The task is to find, among 9 crystals of space group P2_1/c, one whose band gap is 3.97 eV within 0.10 eV. The band gap comes from rVV10 calculations in the unnamed code, run for one candidate at a time.

Earlier calculations already provide the mean nearest-neighbour distance of all candidates:

| candidate | mean nearest-neighbour distance (Å) |
|---|---|
| H2C4NO | 1.2287 |
| CaH6C2 | 1.2536 |
| As2TeH4C | 1.6229 |
| ZnPb2H6 | 1.8448 |
| H3SeC4 | 1.2253 |
| GeSnTe3 | 2.7370 |
| HgH6C2 | 1.2126 |
| ZnSi2H6 | 1.5995 |
| H3CBr | 1.2696 |

Among crystals of space group P2_1/c, a larger mean nearest-neighbour distance has mostly gone with a smaller band gap in earlier results, so the next candidate is chosen accordingly. First up is H3SeC4. Its band gap comes out at 2.16 eV. Too low. The next candidate is HgH6C2, whose mean nearest-neighbour distance is smaller at 1.2126 Å, and it gives 3.88 eV. That matches the target within the tolerance, so the search stops with this crystal.